Which of 15 films that contain tellurium has a band gap of 0.71 eV, within 0.08 eV? The band gap is calculated for one candidate at a time with PBE in SIESTA 5.4.2.

The table below summarises the mean nearest-neighbour distance for each candidate, taken from earlier calculations.

| candidate | crystal structure | film | mean nearest-neighbour distance (Å) |
|---|---|---|---|
| NiPdTeSe(11-20) | P3m1 | 7.9 Å | 2.5118 |
| PtTeS(11-20) | P3m1 | 5.8 Å | 2.4689 |
| Hg2TeSe(11-20) | P3m1 | 4.6 Å | 2.6783 |
| BaTe(110) | rock salt | 14.7 Å | 3.4400 |
| Pb2TeS(110) | P4/mmm | 12.6 Å | 2.9541 |
| InTe(100) | I4/mcm | 4.3 Å | 3.0551 |
| MgTe(10-10) | P6_422 | 14.2 Å | 2.8058 |
| LiGaCuPTe(110) | – | 10 Å, Cu at the surface | 2.4966 |
| NaLiGaPTe(110) | – | 10 Å, Na at the surface | 2.5567 |
| Na2Te(110) | – | 8 Å, Na at the surface | 3.0998 |
| PtTeSe(11-20) | P3m1 | 7.9 Å | 2.5727 |
| CoTe2(110) | Pa-3 | 6.7 Å | 2.5300 |
| NaBiTe2(11-20) | R-3m | 9.0 Å | 3.0169 |
| ZnTe(110) | zinc blende | 15.3 Å | 2.6808 |
| Zn4CdTe5(100) | I-4m2 | 4.4 Å | 2.6464 |

In earlier results for films that contain tellurium, those with a larger mean nearest-neighbour distance mostly also had a larger band gap. This trend is used to decide which candidate to try next.

We start with BaTe(110). Its band gap comes out as 1.96 eV. Since the value is too high, the next crystal should have a smaller mean nearest-neighbour distance. The choice is InTe(100), at 3.0551 Å, and it yields 0.69 eV. The deviation is within the tolerance. The crystal sought has therefore been found after two runs.